The aim was a minimum direct gap of 0.85 eV for WMoTe4 (P-6m2), within 0.01 eV, by adjusting the biaxial strain in the (0001) plane. All runs were WC calculations in FLEUR. These calculations start from structures relaxed earlier with rev-vdW-DF2. The set-up only allows runs at 0, +1, +2 and +3 %, so I can't check any intermediate values.

A first calculation at 0 % came out at 0.93 eV. The first run used a setting at one end of the range, and its result was too high. That leaves only the settings on one side, so I tried +2 % next, which gave 0.78 eV. Drawing a straight line through the last two results gives about +1.1 % for the target. The closest setting I could use was +1 %, and there the result was 0.85 eV. That falls within the tolerance, so no further runs were needed.